Using VASP 6.6.1 with r2SCAN+rVV10, runs at several values of the biaxial strain in the (0001) plane are made until the volume per atom of WTeS (R3m) is within 0.020 Å³ of 21.831 Å³. Runs are available only at the following settings: -0.5, 0, +0.5 and +1 %.

Starting at 0 %, the calculation gives 21.534 Å³. Going to +0.5 % is the natural next step, because the value is too low and stretching a crystal usually gives it more volume. The run at +0.5 % gives 21.682 Å³. A linear estimate based on the last two runs suggests +1.00 %. Since +1 % is the nearest setting available, that is where the next run goes. It gives 21.832 Å³. That falls within the tolerance, which completes the search in three runs.